### Effect of shear strain between [11-20] and [1-100] on the band gap of In5As4P (R3m), with a target value in view

At which shear strain between [11-20] and [1-100] does the band gap of In5As4P (R3m) reach 0.166 eV, within 0.006 eV? I answer this with r2SCAN calculations in VASP 6.6.1. Structures had been relaxed with PBEsol prior to these runs. I can run calculations only at the following settings: 0, +1.12, +2.25 and +3.38 %.

Run one, at 0 %: 0.277 eV. My first run used the setting at one end of the range, and its result came out too high. That leaves only settings on one side, so I ran +2.25 % next, which gives 0.201 eV.

Fitting a straight line to the last two runs, I expect the target near +3.3 %. The run at +3.38 %, the nearest option, gives 0.166 eV. The value is close enough to 0.166 eV, so I end the search after three runs.